**Finding the pressure that gives MgNi3C (Pm-3m) a target mean nearest-neighbour distance**

For MgNi3C (Pm-3m), I searched for the pressure that brings the mean nearest-neighbour distance to 2.0237 Å ± 0.0020 Å. All runs used PBEsol in Quantum ESPRESSO 7.5. Calculations can be carried out at 0, 3, 6, 9 and 12 GPa and at no other setting.

I started at 0 GPa and obtained 2.0428 Å. At this point the result is too high. I know that pressure usually brings the atoms closer together, so the next setting to try is 3 GPa. It gave 2.0324 Å. The linear estimate from the two latest runs is 5.5 GPa. Taking the nearest setting, 6 GPa, I obtained 2.0224 Å. The result lies within the tolerance of the target, so no further runs are needed.